The aim is to find the strain along [010] under uniaxial stress at which Ga (Cmce) has a density of 5.92 g/cm³, within 0.01 g/cm³. The density is calculated with PBEsol in GPAW 26.7.0. Calculations are available only at -2, -1, 0, +1 and +2 %.

At 0 %, the first run yields 5.96 g/cm³.

Given that stretching a crystal usually lowers its density and that the present value is too high, the next run uses +1 %. Its result is 5.93 g/cm³. The target value 5.92 g/cm³ is reached within the tolerance, which ends the search.